We calculate the ionisation energy of 9 films with (001) faces with PBEsol in VASP, one candidate at a time, until one comes within 0.10 eV of 4.83 eV. We started from structures that had been relaxed with PBE.

Earlier calculations give the band gap of all candidates, collected in the following table.

| candidate | crystal structure | film | band gap (eV) |
|---|---|---|---|
| GeTe(001) | Pnma | 6.4 Å | 0.65 |
| NaBiO2(001) | C2/c | 7.2 Å | 1.28 |
| TiO2(001) | I4_1/amd | 12.1 Å | 1.36 |
| GaBiO3(001) | C2/m | 20.7 Å | 1.78 |
| BiF3(001) | Pnma | 7.6 Å | 4.36 |
| TaNO(001) | P2_1/c | 10.3 Å | 1.83 |
| Na3AsS4(001) | P-42_1c | 7.2 Å | 2.15 |
| Ti3S2O4(001) | – | 7 Å, S at the surface | 1.05 |
| MgF2(001) | Pa-3 | 7.5 Å | 5.31 |

Among films with (001) faces, a larger band gap has mostly gone with a higher ionisation energy in earlier results, and the search uses this to choose candidates. The first candidate is TaNO(001), and its ionisation energy comes out at 6.98 eV. That is too high, so we move to a crystal with a smaller band gap: GeTe(001), at 0.65 eV. It gives 4.87 eV. This is the crystal we were looking for, and the search ends here.